We ask at which pressure the volume per atom of Ta2NbN3 (P-62m) reaches 11.07 Å³, within 0.01 Å³. PBEsol calculations in Quantum ESPRESSO 7.5 answer this. Calculations are available only at 0, 2, 4 and 8 GPa.

The search begins at 0 GPa, with a result of 11.20 Å³.
So far the value is too high. The next setting is 2 GPa, chosen because pressure lowers the volume per atom. It gives 11.14 Å³.
A straight line through the last two points meets the target near 4.3 GPa. We take 4 GPa, the nearest setting, which gives 11.07 Å³.
The target is reached within the tolerance. In total, three runs were made.